Search for the thickness of a film with (001) faces that brings the band gap of TiO2 (Pnma) to 2.64 eV, within 0.01 eV, using PBEsol calculations in Quantum ESPRESSO. Only 4.5, 9, 13.5 and 18 Å can be run, and nothing else is available.

The first calculation, at 4.5 Å, comes out at 2.23 eV. A value below the target at the end of the range leaves only one direction open. The run with 9 Å comes next and gives 2.64 eV. That meets the target of 2.64 eV within tolerance. No further runs needed.